### A search among crystals of space group P-6m2 for a chosen minimum optical phonon frequency

Here the question is which of 13 crystals of space group P-6m2 reaches a minimum optical phonon frequency of 47.16 cm⁻¹, give or take 4.00 cm⁻¹. The minimum optical phonon frequency is computed for one candidate at a time, with PBEsol in VASP.

The following table collects the mean nearest-neighbour distance of the candidates, as obtained in earlier calculations.

| candidate | mean nearest-neighbour distance (Å) |
|---|---|
| Mg3ZnO4 | 2.0120 |
| NiRu3 | 2.5715 |
| Ca3Te2Se | 3.0744 |
| AlMoC2 | 2.0106 |
| Ti4AlSiN2 | 2.2286 |
| Zn3Au | 2.6522 |
| CoAg2Sn2 | 2.6377 |
| K3Br2Cl | 3.2161 |
| Ba3Te2Se | 3.4066 |
| TaWN2 | 2.1939 |
| RbBa2PCl2 | 3.2147 |
| Mg3SeS2 | 2.6243 |
| LuY2ScO6 | 2.1301 |

The choice is guided by earlier results for crystals of space group P-6m2, in which a larger mean nearest-neighbour distance mostly goes with a lower minimum optical phonon frequency.

First, CoAg2Sn2 is calculated, with a result of 81.61 cm⁻¹. The result lies above the target, so we pick Ca3Te2Se, whose mean nearest-neighbour distance of 3.0744 Å is larger. Its result is 59.82 cm⁻¹. We next take Ba3Te2Se, whose mean nearest-neighbour distance of 3.4066 Å is closest to the linear estimate of 3.3281 Å from the last two results. It gives 43.00 cm⁻¹. From a straight line through the two most recent results, the target corresponds to a mean nearest-neighbour distance of about 3.3244 Å. The closest remaining crystal is K3Br2Cl (3.2161 Å), with a result of 47.79 cm⁻¹. That is within the tolerance, so the search ends with this crystal.